### Finding the thickness of a film with (0001) faces at which Ag (P6_3/mmc) reaches a target mean nearest-neighbour distance

For Ag (P6_3/mmc), the thickness of a film with (0001) faces is sought at which the mean nearest-neighbour distance comes to 2.795 Å, with a tolerance of 0.003 Å. Each run is an MEAM calculation in LAMMPS. Calculations are available only at 4.8, 7.2, 12.1 and 16.9 Å.

Beginning at 12.1 Å, the calculation returns 2.845 Å. A value above the target after one run leaves the direction open, so the next run is placed at 16.9 Å. The result is 2.855 Å.

Reversing the direction of the last step, the next run at 4.8 Å gives 2.797 Å. This satisfies the tolerance around the target 2.795 Å, and the search concludes after three runs.